I sought the thickness of a film with (11-20) faces at which the surface energy of ZnSiN2 (R3m) reaches 1.743 J/m² within 0.020 J/m², using LDA calculations in Quantum ESPRESSO. Calculations can be carried out only at the following settings: 4.5, 6.1, 7.6 and 9.1 Å.

My first run used 6.1 Å and gave a value of 1.487 J/m². With the result below the target and no direction yet known, I tried 7.6 Å next, which gave 1.481 J/m².

The change was in the wrong direction. Switching to 4.5 Å, on the other side, gave 1.756 J/m². This is close enough to 1.743 J/m² to fall within the tolerance, so no further runs were needed.